# Pressure as a control parameter for the lattice parameter a of LuTaO4 (P-4m2)

The question is at which pressure the lattice parameter a of LuTaO4 (P-4m2) reaches 3.463 Å, within 0.002 Å. We answer it with PET-OMAD-S calculations in UPET 0.3.1. Keep in mind that calculations are possible at 0, 5, 10 and 15 GPa and at no other settings.

At 0 GPa, the first calculation gives 3.506 Å. Known from physics: pressure usually shortens the lattice parameters. With the current value too high, the search moves to 5 GPa and obtains 3.486 Å. A straight line through the two latest points gives about 10.8 GPa. We run the nearest available setting, 10 GPa, and get 3.480 Å. Since the last step moved toward the target but fell short, we continue in the same direction to 15 GPa, which yields 3.463 Å. Since this value is within the tolerance, we stop here, after four runs.